Finding the biaxial strain in the (0001) plane at which Cr2WMoN4 (P3m1) reaches a target density

Calculations at the PET-OMAD-S level in UPET 0.3.1 were used to locate the biaxial strain in the (0001) plane at which Cr2WMoN4 (P3m1) attains a density of 10.11 g/cm³, to within 0.02 g/cm³. Runs can be carried out only at 0, +0.8, +1.6 and +2.4 %, with no intermediate settings.

At 0 %, the initial run returns 10.23 g/cm³. With the current value too high, the choice of the next setting follows from the fact that stretching a crystal usually lowers its density. Accordingly, +1.6 % is calculated next and yields 10.00 g/cm³. The linear estimate based on the last two runs is about +0.83 %, and the closest setting that can be used, +0.8 %, gives 10.11 g/cm³. Since this is within the tolerance, the search is complete after three runs.

A full record of these runs, arranged in the order in which they were performed, is given in the table that follows.

```
strain (%)	density (g/cm³)
0	10.23
1.6	10.00
0.8	10.11
```